The question is which of 10 crystals of space group Pm has a minimum direct gap of 0.58 eV, within 0.09 eV. The minimum direct gap is calculated for one candidate at a time with LDA in GPAW 26.7.0. Prior to these calculations, the geometries were relaxed using another method, PBEsol. Already known for each candidate is the mean atomic mass, as listed here:

\begin{tabular}{lr}
\hline
candidate & mean atomic mass (u) \\
\hline
YSc4InN6 & 39.0 \\
Al3GaAs2P2 & 45.3 \\
Al3GaO6 & 24.7 \\
MgZn3O4 & 35.6 \\
Cd2SeS & 84.0 \\
Zr3HfO8 & 48.3 \\
Si3Ge2SnN8 & 32.9 \\
Zr3HfS8 & 59.1 \\
Mg2ZnCdS4 & 44.3 \\
Zr3HfSe8 & 90.3 \\
\hline
\end{tabular}

Earlier results for crystals of space group Pm indicate that those with a higher mean atomic mass mostly have a smaller minimum direct gap, and the choice was guided by this.

Mg2ZnCdS4 was calculated first and gives 1.88 eV. As the result is above the target, Zr3HfS8 was chosen next for its higher mean atomic mass (59.1 u). This gives 0.96 eV. To bring the result down, Cd2SeS was tried, having a higher mean atomic mass of 84.0 u. It gives 0.52 eV. This crystal meets the tolerance and is the one that was looked for.